The goal was to identify which of 11 crystals that contain tin has a bulk modulus of 53.96 GPa to within 2.00 GPa. For this purpose, the bulk modulus was calculated with PET-OMAD-S in UPET, one candidate after another. The table below lists the formation energy of each candidate, as known from earlier calculations.

| candidate | formation energy (eV/atom) |
|---|---|
| GeSnS2 (P4/mmm) | -0.3351 |
| CuAu3Sn2 (Immm) | -0.1228 |
| Cs4SnTe3S (R3m) | -0.8623 |
| Cu3Au4PdSn4 (C2/m) | -0.1818 |
| MgAg2SnS4 (I-42m) | -0.5409 |
| Si7GeSn4 (Pm) | 0.1035 |
| SnPb3Te4 (Pm-3m) | -0.3505 |
| Sn4TeS3 (R-3m) | -0.4072 |
| Zn4SiSn3As8 (C2) | -0.1279 |
| MgAu2SnSe4 (C2/m) | -0.3306 |
| Sr2CdHg4Sn (R-3m) | -0.4599 |

Earlier results for crystals that contain tin link a higher formation energy to a higher bulk modulus in most cases, and this tendency served as a guide in choosing among them.

The first candidate, CuAu3Sn2, gives a bulk modulus of 101.72 GPa. As the value lies above the target, the search continued with Sr2CdHg4Sn, which has a lower formation energy of -0.4599 eV/atom and gives 40.98 GPa. Going by a linear estimate through the last two results, the target lies at a formation energy near -0.3879 eV/atom. Among the remaining crystals, Sn4TeS3 is closest with -0.4072 eV/atom, and it gives 53.09 GPa. This candidate is accordingly the crystal in question, which brought the search to an end.